A worked example: the lattice parameter a of Nb2N (P-31m) as a function of the share of N replaced by C

Here we want to know what share of N replaced by C brings the lattice parameter a of Nb2N (P-31m) to 5.408 Å, within a tolerance of 0.006 Å. Each step is a calculation with PET-MAD-S 1.6 using UPET. You cannot pick any value you like here. Runs are possible at 0, 33.3, 66.7 and 100 %, and at no other settings.

Starting at 100 %, the result is 5.436 Å. At this point the search has one direction open: the first run used an end setting and its value was too high. So 33.3 % is next, and it gives 5.363 Å. A straight line through the last two runs reaches the target at about 74 %. The nearest available setting is 66.7 %, which gives 5.409 Å. This result is close enough to the target of 5.408 Å, and the search stops here after three runs.